# Matching a target electron affinity within a set of films with (100) faces

This search asks which of 9 films with (100) faces reaches an electron affinity of 5.793 eV, within 0.080 eV. The electron affinity is computed for a single candidate at each step, with LDA in VASP.

The table below lists the band gap for every candidate, taken from earlier calculations.

```
candidate,crystal structure,film,band gap (eV)
AlGa3O6(100),–,"12 Å, Al at the surface",2.735
AlGaO3(100),C2/m,5.8 Å,3.197
Li3AlGa2O6(100),C2/m,12.9 Å,2.168
SiGeO4(100),Pmn2_1,8.3 Å,1.268
ZrTiO4(100),P2_1,4.8 Å,2.768
Ag2HgSiTe4(100),I-42m,15.5 Å,0.670
SiPbO4(100),Pmn2_1,6.0 Å,0.368
SnO2(100),I4_1/amd,4.0 Å,1.825
Ga3Sb2As(100),I-4m2,4.2 Å,0.740
```

We let earlier results for films with (100) faces guide the choice. In those, the ones with a larger band gap mostly have a smaller electron affinity.

The search begins with SiPbO4(100), which gives 7.421 eV. Too high. We move to Li3AlGa2O6(100), whose band gap is larger at 2.168 eV, and get 3.331 eV. The last two results, joined by a straight line, call for a band gap of about 1.084 eV. We take SiGeO4(100), the nearest remaining match at 1.268 eV, and get 5.829 eV. That matches the target of 5.793 eV, so this is the crystal we were looking for, found after three runs.